For MgBi2O6 (P4_2/mnm), we searched for the share of Bi replaced by Sb yielding a volume per atom of 12.308 Å³ within 0.090 Å³, with each run calculated at the SevenNet-l3i5 level in SevenNet. Runs can be carried out only at 0, 25, 50, 75 and 100 %, with no intermediate settings.

Starting at 50 %, we obtain 12.537 Å³. Being too high, this value called for a second run to establish the direction, and at 75 % we find 12.065 Å³. No available setting reproduces 12.308 Å³ within the tolerance. The results for the neighbouring settings 50 % and 75 % enclose the target, and the one for 50 %, 12.537 Å³, comes closest. Interpolating linearly between them places the target at about 62 %.